Runs with r2SCAN in GPAW 26.7.0 were carried out on Cs2AgBiBr6 (Fm-3m) to find the share of Br replaced by I that gives a band gap of 1.247 eV, within 0.020 eV. The runs are limited to 0, 33.3, 66.7, 83.3 and 100 %, and no other settings can be calculated.

A first run was made at 0 %, giving 1.629 eV. Since the first run, at an extreme setting, gave a value that was too high, the settings on one side only are left. The next run is made with 33.3 %, giving 1.303 eV. Since the last step moved in the right direction but fell short, a run further on, at 83.3 %, was made and gave 1.144 eV. A straight line through the last two runs reaches the target at about 51 %. The nearest available setting, 66.7 %, was run next and gave 1.206 eV. The search is concluded without a suitable setting being found. The target, 1.247 eV, falls between the results for 33.3 % and 66.7 %, but both lie outside the tolerance. The best result is 1.206 eV, obtained with 66.7 %, and the target would be reached at about 53 % by linear interpolation.